At which pressure does the density of Si2Ge2SnC (P3m1) reach 5.4 g/cm³, within 0.1 g/cm³? Calculations with r2SCAN in GPAW 26.7.0 are used to find out. Only the settings 0, 5, 10 and 15 GPa can be computed.

Starting at 0 GPa, the calculation returns 4.7 g/cm³.
The current result is too low, and pressure raises the density. This points to 10 GPa as the next setting. The run there gives 5.1 g/cm³.
A straight line through the last two runs reaches the target at about 17.5 GPa. The nearest available setting is 15 GPa, which gives 5.3 g/cm³.
This meets the tolerance. The search is complete.